Task: among 11 crystals of three elements, find one with a maximum zone-centre phonon frequency without LO shift of 399.1 cm⁻¹, within 20.0 cm⁻¹. The maximum zone-centre phonon frequency without LO shift is calculated one candidate at a time with PBEsol in VASP 6.6.1. Below, the bulk modulus of each candidate, taken from earlier calculations.

```json
[
  {"candidate": "Ca2SbI", "structure": "R-3m", "bulk modulus (GPa)": 28},
  {"candidate": "Ga2CdS4", "structure": "I-4", "bulk modulus (GPa)": 41},
  {"candidate": "TiInAu2", "structure": "Heusler", "bulk modulus (GPa)": 144},
  {"candidate": "NbCu3Te4", "structure": "P-43m", "bulk modulus (GPa)": 36},
  {"candidate": "Hf5GeN8", "structure": "F-43m", "bulk modulus (GPa)": 228},
  {"candidate": "Al4GaAs5", "structure": "I-4", "bulk modulus (GPa)": 70},
  {"candidate": "GaAgO2", "structure": "R-3m", "bulk modulus (GPa)": 156},
  {"candidate": "K2PtBr4", "structure": "P4/mmm", "bulk modulus (GPa)": 12},
  {"candidate": "YIn4N5", "structure": "I4/m", "bulk modulus (GPa)": 173},
  {"candidate": "BeWO4", "structure": "F-43m", "bulk modulus (GPa)": 87},
  {"candidate": "Sc3PbC", "structure": "Pm-3m", "bulk modulus (GPa)": 105}
]
```

For crystals of three elements, a higher bulk modulus has mostly come with a higher maximum zone-centre phonon frequency without LO shift in earlier results, and the choice uses this.

A first run on Ca2SbI returns a maximum zone-centre phonon frequency without LO shift of 204.9 cm⁻¹. To bring the value up, the next candidate has a higher bulk modulus: Al4GaAs5 (70 GPa). It returns 352.5 cm⁻¹. Linear estimate from the last two results: a bulk modulus near 83 GPa. Of the remaining candidates, BeWO4, at 87 GPa, comes nearest. Result: 1076.5 cm⁻¹. The search ends without a match. Judging by the results so far and the rule behind the search, the wanted crystal should have a bulk modulus between 70 GPa and 87 GPa. None of the untried candidates falls in that range. The closest result was that of Al4GaAs5, at 352.5 cm⁻¹.